## Matching a target band gap within a set of crystals that contain silicon

Among 11 crystals that contain silicon, one with a band gap of 4.7 eV, within 0.2 eV, was searched for by calculating candidates one by one with HSE06@PBE in GPAW. Each structure had been relaxed with PBEsol before the present calculations.

For every candidate, the mean atomic mass is available beforehand, as listed below.

| candidate | structure | mean atomic mass (u) |
|---|---|---|
| BaGaSiH | P3m1 | 59.0 |
| SiGeC2O8 | P1 | 21.1 |
| SiSn3C4 | P-43m | 54.0 |
| Zr2HfSiO8 | C2/m | 43.1 |
| Si5Sn3 | P-4m2 | 62.1 |
| MgSiAs2 | Pna2_1 | 50.6 |
| K2SiSnCO7 | P2_1/m | 29.1 |
| Si6GeC5 | R3 | 25.1 |
| Si7Sn | P-4m2 | 39.4 |
| BaSi6N8 | Imm2 | 27.9 |
| MgZn3Si4O12 | C2 | 26.2 |

Among crystals that contain silicon, a higher mean atomic mass has mostly gone with a smaller band gap in earlier results. The search was guided by this relation. With Zr2HfSiO8 as the first candidate, the band gap is 4.4 eV. Next, Si7Sn was chosen for its lower mean atomic mass of 39.4 u, since the previous value was too low. It yields 0.8 eV. The result for Si7Sn moved away from the target, contrary to the rule of thumb, so the mean atomic mass is evidently not the only factor. The search continues. Being too low, the value calls for a lower mean atomic mass. For SiGeC2O8, with 21.1 u, the result is 6.8 eV. From the last two results, a straight line meets the target at a mean atomic mass of roughly 27.5 u. Among those left, BaSi6N8 is nearest with 27.9 u, and its result is 4.6 eV. Since its value matches the target of 4.7 eV within the tolerance, this crystal is the one that was looked for.